The question is at which biaxial strain in the (0001) plane the strain normal to the plane of GaInAsP (R3m) reaches -0.54 %, within 0.07 %. I answered it with PBE calculations in VASP. The set of possible settings is fixed: -1.5, -0.75, +0.75 and +1.5 %.

The first run, at -0.75 %, gives 0.37 %. So far the value is too high. The next setting follows from the fact that a crystal that is stretched in a plane usually gets thinner across it, which points to +0.75 %. Its result is -0.36 %. That moved toward the target without reaching it, so the next run is at +1.5 %. It gives -0.71 %. Settings +0.75 % and +1.5 % are neighbours, and their results enclose -0.54 %. Neither is close enough. The nearest result is -0.71 %, from +1.5 %. Drawing a straight line between the two, the target would be reached near +1.14 %.